This part of the data set asks at which biaxial strain in the (11-20) plane the transverse speed of sound of MgAl2C2 (P-3m1) reaches 5.730 km/s, within 0.020 km/s. The answer comes from calculations with PBEsol in Quantum ESPRESSO. The settings covered by the runs are -1.6, -0.8, 0, +0.8 and +1.6 %. No other settings can be checked with this data.

A first run is made at 0 %. It gives 5.642 km/s.

Too low so far. A second point is needed to find the direction, and the run at -0.8 % gives 5.738 km/s. The result is within the tolerance, so the search stops here.